Sought: the pressure that brings the mean nearest-neighbour distance of SnPbO3 (cubic perovskite) to 2.2149 Å, within 0.0020 Å. Each run uses PET-OMat-S in UPET. Runs are restricted to 0, 2, 4 and 8 GPa, and the search is confined to these settings.

Starting at 8 GPa, the result is 2.1983 Å. It is known that pressure usually brings the atoms closer together. Because the current value is too low, the next run used 2 GPa and obtained 2.2247 Å.

The last two runs, joined by a straight line, point to about 4.2 GPa. At 4 GPa, the nearest available setting, the result is 2.2153 Å. Since the result is within the tolerance, the search ends.